**Shear modulus across crystals that contain vanadium: search for a target value**

This search goes through 16 crystals that contain vanadium, calculating the shear modulus of each in turn with PET-OMat-S+D3(BJ) in UPET, until one reaches 48.2 GPa within 4.0 GPa. The volume per atom of each candidate is known from earlier calculations, as listed below.

<table>
<tr><th>candidate</th><th>volume per atom (Å³)</th></tr>
<tr><td>V2Sn2SeS7 (P3m1)</td><td>20.101</td></tr>
<tr><td>LaYV2O8 (I-4m2)</td><td>14.397</td></tr>
<tr><td>ZrTi2VO8 (Cm)</td><td>12.723</td></tr>
<tr><td>ZrVSnS6 (P3m1)</td><td>20.383</td></tr>
<tr><td>VSn4S10 (C2/m)</td><td>21.540</td></tr>
<tr><td>Hf3VO8 (Cm)</td><td>13.892</td></tr>
<tr><td>V2WMoO10 (P-4)</td><td>13.625</td></tr>
<tr><td>VI2 (CdI2 type)</td><td>30.594</td></tr>
<tr><td>VInC2 (P6_3mc)</td><td>13.788</td></tr>
<tr><td>HfVO4 (P2_1)</td><td>10.403</td></tr>
<tr><td>Y2VInO7 (Cm)</td><td>15.656</td></tr>
<tr><td>VCoSi (half-Heusler)</td><td>12.854</td></tr>
<tr><td>Sr2VGaO6 (Fm-3m)</td><td>11.630</td></tr>
<tr><td>Cs2V2I3Br3 (P-6m2)</td><td>35.505</td></tr>
<tr><td>Li7VO6 (R3)</td><td>8.441</td></tr>
<tr><td>HfVCl8 (P2)</td><td>25.759</td></tr>
</table>

For crystals that contain vanadium, a larger volume per atom has mostly gone with a lower shear modulus in earlier results. The choice is guided by that. A first calculation, for HfVCl8, returns 5.4 GPa. Since the result falls short of the target, Y2VInO7 follows, with a smaller volume per atom of 15.656 Å³, and yields 26.9 GPa. With the value too low, Sr2VGaO6 is tried next for its smaller volume per atom of 11.630 Å³. Result: 99.2 GPa. Linear estimate: a volume per atom near 14.470 Å³. The closest remaining candidate is LaYV2O8 at 14.397 Å³, which yields 39.9 GPa. Drawing a straight line through the last two points suggests a volume per atom of roughly 14.010 Å³, so Hf3VO8 (13.892 Å³) is next. It gives 51.1 GPa. That matches the target of 48.2 GPa, so this is the crystal the search was looking for. Total: five runs.